The question is which share of Ge replaced by Ni gives Ge3N4 (P6_3/m) a lattice parameter a of 8.036 Å, allowing 0.001 Å. It is settled by r2SCAN+rVV10 calculations in the unnamed code. Runs exist for 0, 4.17, 8.33 and 16.67 % only.

At 8.33 %, the starting point, the result is 8.043 Å.

Since one run cannot show the direction, a second is made at 16.67 % after this high value. It returns 8.052 Å.

A straight line through the last two runs reaches the target at about 1.8 %. The nearest available setting is 0 %, which gives 8.028 Å.

The last two runs, joined by a straight line, point to roughly 5.6 %. 4.17 % is the closest setting available and yields 8.036 Å.

The search is complete after four runs, since the result lies within the tolerance.